### Finding the pressure that gives VGaTe4 (P2/m) a chosen lattice parameter b

This part searches for a value of the pressure that brings the lattice parameter b of VGaTe4 (P2/m) to 3.344 Å. Results within 0.001 Å count as a match. The method is PBE+D3(BJ), and the program is the unnamed code. Runs are possible only at the following settings: 0, 1, 2 and 3 GPa.

The search begins at 2 GPa. Here the result is 3.335 Å. So far the result is too low. Since pressure usually shortens the lattice parameters, the next setting should be 0 GPa. The run with 0 GPa gives 3.351 Å. A straight line through the last two runs reaches the target at about 0.9 GPa. The nearest available setting is 1 GPa. It gives 3.344 Å. This is within the tolerance. The search is complete.